## Candidates among crystals of space group Pm for a chosen density

The aim is to find which of 15 crystals of space group Pm has a density of 8.2 g/cm³, to within 0.2 g/cm³. The density is calculated for one candidate at a time with PBE in VASP. The table below gives the known mean atomic mass of every candidate.

| candidate | mean atomic mass (u) |
|---|---|
| NiPtGe | 108.8 |
| Zr2HfWSi4 | 82.1 |
| Ti4Nb2C3N3 | 37.9 |
| ZnCd2HgTe2Se2 | 113.0 |
| ReMo3Sb2S4 | 84.6 |
| Al2Ga2As2PN | 48.5 |
| Ti4Al4NiCu3 | 45.7 |
| Ta2NbPO10 | 46.1 |
| GaAl3N4 | 25.8 |
| HfCo2PdSi4 | 64.4 |
| In3BSb4 | 105.3 |
| MgSnPb4Se5S | 116.6 |
| Hf2TiVSe8 | 90.6 |
| Ti4Ru2C3N3 | 39.3 |
| Al3GaB2P6 | 29.8 |

Among crystals of space group Pm, a higher mean atomic mass has mostly gone with a higher density in earlier results. The search uses this to pick the next candidate.

First, Al3GaB2P6 is calculated: 2.8 g/cm³. This is too low, so a crystal with a higher mean atomic mass is tried next: NiPtGe, whose mean atomic mass is 108.8 u. It gives 12.5 g/cm³. A linear estimate from the last two results points to a mean atomic mass of roughly 73.8 u. The closest remaining candidate is Zr2HfWSi4, at 82.1 u, which gives 8.2 g/cm³. That matches the target of 8.2 g/cm³, and the search stops after three runs.